### Screening crystals of three elements for a target density

Question: which of 10 crystals of three elements has a density of 5.53 g/cm³, within 0.10 g/cm³? The density is calculated for one candidate at a time with rVV10 in the unnamed plane-wave code. Listed below, the mean atomic mass of every candidate, known beforehand.

```
candidate  structure  mean atomic mass (u)
ReMo3S8         Imm2                 60.88
AlBP2           C2/m                 24.93
SnPbF4        P4/nmm                 66.98
AlB3Sb4         C2/m                 68.31
TiNbSe        P4/nmm                 73.25
ZnPbSe2         P3m1                107.63
GaInS2        P6_3mc                 62.17
SbTeS2            P1                 78.37
Al3InSe4          P1                 63.96
HfPtSi2       Pmn2_1                107.44
```

Among crystals of three elements, those with a higher mean atomic mass have mostly had a higher density in earlier results. The choice follows this trend.

1. First run on TiNbSe: 6.32 g/cm³.
2. Since the value is above the target, SnPbF4 follows, with its lower mean atomic mass of 66.98 u. It gives 6.78 g/cm³.
3. SnPbF4 does not follow the rule of thumb: its result is further from the target. Other factors besides the mean atomic mass play a part. Since the value is above the target, ReMo3S8 follows, with its lower mean atomic mass of 60.88 u. It gives 5.47 g/cm³.

This crystal meets the target within tolerance, found after three runs. End of search.